The search covers 16 films with (11-20) faces that contain oxygen, of which one with an electron affinity of 1.684 eV, to within 0.100 eV, is required. Each candidate is calculated individually with HSE06@PBE in GPAW 26.7.0. The geometries were not optimised in this step, having previously been relaxed with PBEsol.

The band gap of each candidate is known from earlier calculations and is listed below.

```
candidate               crystal structure                    film  band gap (eV)
Zn5Cd3Sn2O10(11-20)                     –  8 Å, Sn at the surface           2.18
LaLuO3(11-20)                        P3m1                   7.5 Å           4.37
MgO(11-20)                       wurtzite                   5.0 Å           4.37
MgBeO2(11-20)                        P3m1                  10.5 Å           5.03
Y2SO2(11-20)                        P-3m1                   5.6 Å           3.26
AlInO3(11-20)                         R3m                   8.1 Å           3.18
Y2O3(11-20)                         P-3m1                   3.6 Å           4.25
Zn3CdO4(11-20)                       P3m1                   8.2 Å           2.49
AlGaIn2O6(11-20)                      R-3                   7.9 Å           2.94
BeO(11-20)                       wurtzite                   6.7 Å           7.47
LaYO3(11-20)                         P3m1                   5.7 Å           3.88
AlGaO3(11-20)                         R-3                   9.8 Å           4.08
Rb3Sr3Se2C3O7F3(11-20)                  –  8 Å, Se at the surface           3.64
La2O3(11-20)                        P-3m1                   9.8 Å           4.02
Mg2Zn5Cd3O10(11-20)                     –  8 Å, Mg at the surface           2.66
LaAgO2(11-20)                        R-3m                   7.6 Å           3.86
```

For films with (11-20) faces that contain oxygen, earlier results suggest that a larger band gap usually accompanies a smaller electron affinity, and the candidates are chosen with this in mind.

1. The first candidate is BeO(11-20), for which the electron affinity comes out as 1.097 eV.
2. The result lies below the target. A candidate with a smaller band gap is therefore selected, namely MgBeO2(11-20), at 5.03 eV, and its calculation yields 1.556 eV.
3. To raise the result, the search moves to a smaller band gap, selecting LaLuO3(11-20) (4.37 eV). The value obtained is 1.125 eV.
4. Contrary to the rule of thumb, the calculation for LaLuO3(11-20) moves the result away from the target, so factors other than the band gap must play a part. The search continues. Since the value falls short of the target, the next candidate should have a smaller band gap. The choice falls on LaYO3(11-20) (3.88 eV), which gives 1.143 eV.
5. This result is too low, so a crystal with a smaller band gap is taken next: Y2SO2(11-20), with a band gap of 3.26 eV. It gives 1.731 eV.

This crystal is therefore the one sought, and the search ends.